One candidate at a time, the maximum zone-centre phonon frequency without LO shift of 15 crystals of space group R3m is calculated with PBEsol in the unnamed code until one comes to 477 cm⁻¹ within 20 cm⁻¹.

Earlier calculations supply the bulk modulus for the candidates, tabulated here.

```
candidate	bulk modulus (GPa)
TiNbMoC2	243.96
CdHgTeS	47.57
Ga4CdBi4S	43.63
Al3GaInSb5	50.72
AgInTe2	42.73
Al3GaInAs5	67.60
In5SbAsP3	57.73
Al4GaN5	198.36
Cd5TeSeS3	53.61
GaInBiAs	47.61
AlGa3InN5	175.37
Al8As4P3N	82.97
Ga7Sb3As4	59.49
CdPbTeSe	55.69
Be3CdSeS3	78.14
```

In crystals of space group R3m, as earlier results show, a higher maximum zone-centre phonon frequency without LO shift mostly accompanies a higher bulk modulus. The search uses this as a guide.

The search starts with TiNbMoC2, which gives 641 cm⁻¹.

The last result is too high, so a crystal with a lower bulk modulus comes next: Al4GaN5, at 198.36 GPa. It gives 838 cm⁻¹.

The rule of thumb fails for Al4GaN5, whose result lies further from the target. The bulk modulus is not the only factor. The search goes on. As the value is above the target, Al8As4P3N is chosen next for its lower bulk modulus of 82.97 GPa. It yields 467 cm⁻¹.

That matches the target of 477 cm⁻¹ within the tolerance, so this is the crystal looked for, found after three runs.